The task is to find, among 10 crystals that contain palladium, one with a net spin moment per atom of 1.0 μB, give or take 0.1 μB. Candidates are calculated one by one with LDA in SIESTA. Each structure had first been relaxed with PBE, a separate method from that used for the calculations themselves. For each candidate, the density of states near the Fermi level has already been calculated. Those values are as follows.

```
candidate   structure  DOS within 0.2 eV of the Fermi level (states/eV per atom)
Fe2PdRh        P4/mmm                                                       1.11
Co2PdRuGe2      P-6m2                                                       1.27
NiPd           P4/mmm                                                       1.80
Fe2PdPt        I4/mmm                                                       0.70
Fe7Pd            Cmmm                                                       0.94
FePd             R-3m                                                       0.96
Co3Ni2Pd2         R3m                                                       1.38
FeCoPd2          Pmm2                                                       0.95
FePd           P4/mmm                                                       0.72
Ni2PdPt          P4mm                                                       1.58
```

The choice is guided by what earlier results show for crystals that contain palladium: those with a higher density of states near the Fermi level mostly have a smaller net spin moment per atom. The first candidate is Fe7Pd, with a net spin moment per atom of 2.1 μB. That is too high, so the next candidate should have a higher density of states near the Fermi level: Ni2PdPt, with 1.58 states/eV per atom. It gives 0.5 μB. A straight line through the last two results puts the target at a density of states near the Fermi level of about 1.38 states/eV per atom. The nearest of the remaining candidates is Co3Ni2Pd2, at 1.38 states/eV per atom, and it gives 1.0 μB. With 1.0 μB, Co3Ni2Pd2 hits the target of 1.0 μB, after three runs in total.